Among 12 single layers that contain sulfur, we look for an electron affinity of 4.359 eV within 0.070 eV, running r2SCAN+rVV10 calculations in VASP 6.6.1 for one candidate at a time. All structures have already been relaxed with PBE, and we use them as they are. Earlier calculations give the band gap for each candidate, as the table lists.

```json
[
  {"candidate": "ZrSn3S8", "band gap (eV)": 1.1},
  {"candidate": "MoS2", "band gap (eV)": 1.8},
  {"candidate": "MoS3", "band gap (eV)": 1.3},
  {"candidate": "Bi2S3", "band gap (eV)": 1.4},
  {"candidate": "ZrPb3S8", "band gap (eV)": 0.2},
  {"candidate": "Mo3Se2S4", "band gap (eV)": 1.7},
  {"candidate": "Mo3Se4S2", "band gap (eV)": 1.6},
  {"candidate": "In2S3", "band gap (eV)": 1.4},
  {"candidate": "Sb2S3", "band gap (eV)": 0.9},
  {"candidate": "TaRhS4", "band gap (eV)": 0.7},
  {"candidate": "Hf2Se3S", "band gap (eV)": 1.0},
  {"candidate": "WMoS4", "band gap (eV)": 1.8}
]
```

The choice follows a trend from earlier results for single layers that contain sulfur: where the band gap is larger, the electron affinity is mostly smaller.

The first candidate is MoS3, and its electron affinity comes out at 5.463 eV. The result is too high, so we move to a crystal with a larger band gap: MoS2, with 1.8 eV. It gives 4.381 eV. This crystal meets the criterion, and the search closes.